Problem: which of 10 crystals of space group F-43m has a net spin moment per atom of 1.0 μB, within 0.1 μB? We calculate the net spin moment per atom one candidate at a time, with PBEsol in GPAW 26.7.0.

For each candidate, the mean nearest-neighbour distance is known from earlier work. We list them here.

| candidate | mean nearest-neighbour distance (Å) |
|---|---|
| TiVBe4 | 2.34 |
| MnNiRhPb | 2.69 |
| MnNiRuGe | 2.54 |
| ZnCo5O8 | 1.91 |
| MnInFeCo | 2.56 |
| CrFeCoAg | 2.58 |
| FeCu6GeS8 | 2.23 |
| Mn2CuPt | 2.58 |
| BaSrMnWO6 | 2.13 |
| BaSrFeBiO6 | 2.12 |

Among crystals of space group F-43m, a larger mean nearest-neighbour distance mostly goes with a larger net spin moment per atom. This is known from earlier results. It helps us choose the next candidate.

1. Step 1: calculate ZnCo5O8. The result is 0.2 μB.
2. We are below the target. We therefore move to a larger mean nearest-neighbour distance. The candidate FeCu6GeS8 has 2.23 Å and gives 0.2 μB.
3. The last result lies below the target. We pick MnInFeCo, since its mean nearest-neighbour distance of 2.56 Å is larger. Its result is 1.4 μB.
4. A straight line through the last two results puts the target at a mean nearest-neighbour distance of about 2.45 Å. Of the remaining crystals, MnNiRuGe comes nearest, with 2.54 Å. It gives 1.0 μB.

This lies within the tolerance. The search therefore stops at this crystal.